Finding the right strain along [1-100] under uniaxial stress for the maximum atomic spin moment of VSnS4 (P-3m1)

The aim was a maximum atomic spin moment of 1.27 μB for VSnS4 (P-3m1), within 0.01 μB, by adjusting the strain along [1-100] under uniaxial stress. All runs were LDA calculations in CP2K. We can run at -2, -1, 0, +1 and +2 %, but not at anything in between or beyond those.

The first run, at 0 %, gave 1.25 μB. This falls short of the target. With only one point it is unclear in which direction to move, so the next run was at −1 %, which gave 1.23 μB. A straight line through the last two runs reaches the target at about +1.0 %. The nearest available setting is +1 %, which gave 1.27 μB. That falls within the tolerance, so no further runs were needed.